Among 10 crystals that contain sulfur, which one has a formation energy of -0.619 eV/atom (within 0.070 eV/atom)? We compute candidates singly with PBE in Quantum ESPRESSO. We start from the known mean atomic mass of all candidates:

```
candidate    structure  mean atomic mass (u)
BaMgTeS            R3m                 80.32
SrCaTeS            R3m                 71.84
InHgAsS3            Cc                 81.09
La4S5O              Cm                 73.19
HfCu4S4          I-42m                 62.32
Zn8Te3Se4S        P3m1                 78.36
Pb5TeS4           R-3m                129.18
Sn3Pb4Se2S5        R3m                107.37
NaLiNb2S6           R3                 40.81
PtPb3S8           R-3m                 89.43
```

Among crystals that contain sulfur, a higher mean atomic mass mostly goes with a higher formation energy, according to earlier results. This guides our choice of candidates.

A first calculation for NaLiNb2S6 yields -0.914 eV/atom. Too low, so we turn to a higher mean atomic mass and pick HfCu4S4 (62.32 u). The result is -0.589 eV/atom. HfCu4S4 meets the target with -0.589 eV/atom, after two runs.